# Search among crystals of space group I4mm for a specified volume per atom

A crystal with a volume per atom of 23.1 Å³, within 0.7 Å³, was searched for among 12 crystals of space group I4mm. To this end, the volume per atom was computed with VASP 6.6.1, using r2SCAN, for one candidate at a time.

The mean atomic mass of each candidate, which is already known, is listed in the following table.

| candidate | mean atomic mass (u) |
|---|---|
| Sr4Bi3Sb4P | 124.6 |
| BaCa3Nb2Al2O12 | 34.5 |
| YSc4Al2N7 | 30.1 |
| LaFeGe3 | 82.5 |
| ZrTiGe2O6 | 38.0 |
| In6BAs2P5 | 71.7 |
| Hg4PbSe2S3 | 126.4 |
| Cd4PbSe2S3 | 91.1 |
| Cs2SiCl5F | 54.5 |
| KNa2CuO2 | 30.1 |
| WSnO5 | 54.6 |
| Cu2AgAuSn2 | 111.6 |

For crystals of space group I4mm, earlier results indicate that the volume per atom is mostly larger when the mean atomic mass is higher. This relation was applied in selecting the candidates.

For ZrTiGe2O6, the first candidate, the volume per atom was calculated as 13.4 Å³. Since the value fell short of the target, Cd4PbSe2S3, with a higher mean atomic mass of 91.1 u, was calculated next, yielding 22.9 Å³. With this value, the crystal sought was found, and no further candidates were examined.